# Selecting a crystal from crystals of four elements by its volume per atom

Which of 11 crystals of four elements has a volume per atom of 12.002 Å³, to within 0.700 Å³? To answer this, the volume per atom is calculated candidate by candidate with SevenNet-0, using SevenNet.

For every candidate the mean atomic mass is known in advance, and it is given in the table below.

\begin{tabular}{lrr}
\hline
candidate & structure & mean atomic mass (u) \\
\hline
Ba2TaBiO6 & Pmm2 & 76 \\
NiAgPd4Sn2 & Pmmm & 104 \\
Si6Ge3Sn2C & Cm & 53 \\
NbSi2BiO8 & I-4m2 & 41 \\
AlGa2P3O12 & C2 & 25 \\
Y2AlGa2N5 & R3m & 41 \\
LaHfFe4Si4 & C2/m & 65 \\
Ag2HgSnTe4 & I-42m & 131 \\
Ba2TiRuO6 & P4/mmm & 52 \\
K2TaNbS6 & P4/mmm & 54 \\
Na3LuCdSe4 & P-43m & 75 \\
\hline
\end{tabular}

For crystals of four elements, earlier results indicate that a higher mean atomic mass mostly comes with a larger volume per atom, so the next candidate is picked accordingly. The search starts with Ag2HgSnTe4, whose volume per atom is calculated to be 35.063 Å³. Since the result lies above the target, we turn to a crystal with a lower mean atomic mass, namely NbSi2BiO8 at 41 u. It gives 11.957 Å³. Since the value falls inside the tolerance, the search ends here with this crystal as the one sought.